### Candidate search for a specified minimum optical phonon frequency among crystals that contain indium

This search looked for a crystal among 11 crystals that contain indium whose minimum optical phonon frequency was 95 cm⁻¹ to within 4 cm⁻¹. Each candidate was calculated separately with PET-OMat-S in UPET 0.3.1.

Earlier calculations had already given bulk modulus for every candidate. These values are listed below.

| candidate | structure | bulk modulus (GPa) |
|---|---|---|
| NaYInAg | P4mm | 19.13 |
| AlIn2AsP2 | I-4m2 | 62.01 |
| ScIn5N6 | P31m | 121.31 |
| GaInSbN | Pm | 31.26 |
| KIn2SbC | P4mm | 23.66 |
| InNi3 | I4/mmm | 155.97 |
| Sc7InN8 | R-3m | 192.40 |
| YScIn2N4 | I-4m2 | 160.35 |
| Al2In5Sb2P5 | R3m | 54.10 |
| Ga5InAs2P4 | Cm | 65.57 |
| TiIn6W | C2/m | 76.24 |

Earlier results for crystals that contain indium showed that those with a higher bulk modulus mostly had a higher minimum optical phonon frequency. This guided the choice of candidates.

The first candidate was InNi3, with a minimum optical phonon frequency of 145 cm⁻¹. To bring the value down toward the target, Ga5InAs2P4 was taken next for its lower bulk modulus of 65.57 GPa. The result was 48 cm⁻¹. A straight line through the last two results gave about 109.37 GPa for the bulk modulus at the target. The candidate left closest to this was ScIn5N6, at 121.31 GPa, and it gave 95 cm⁻¹. This crystal met the tolerance, and the search ended with it. In total, three runs were made.